The search covers 10 elemental crystals for a transverse speed of sound of 3.51 km/s ± 0.07 km/s. Each candidate is calculated separately with GFN1-xTB in tblite.

For each candidate, the volume per atom is available from earlier calculations. The values are as follows.

```
candidate  structure  volume per atom (Å³)
Ru               hcp                  14.1
Ru               fcc                  14.1
Ge              Ia-3                  22.6
C             I4/mmm                   5.9
Ge             Pm-3m                  19.8
Ir               fcc                  15.2
Ag               hcp                  18.9
Rh               hcp                  14.4
Ti               hcp                  18.3
W                bcc                  17.1
```

In earlier results for elemental crystals, the volume per atom and the transverse speed of sound mostly move in opposite directions. A candidate with a larger volume per atom is therefore expected to have a lower transverse speed of sound. First run: Rh, giving 1.81 km/s. The value is too low. Ru (hcp), whose volume per atom is smaller at 14.1 Å³, gives 3.50 km/s. The result lies within the tolerance, so the search stops at this crystal.